Task: find the biaxial strain in the (001) plane at which the volume per atom of Zr2HfTiO8 (I-42m) reaches 10.990 Å³, within 0.020 Å³. Calculations use PBEsol in the unnamed plane-wave code. Runs are possible at 0, +0.75, +1.5 and +2.25 % only.

Start at 0 %. Result: 10.864 Å³. The value so far is too low. Since stretching a crystal usually gives it more volume, the next setting is +0.75 %. It gives 10.978 Å³. This falls within the tolerance, and the search is done.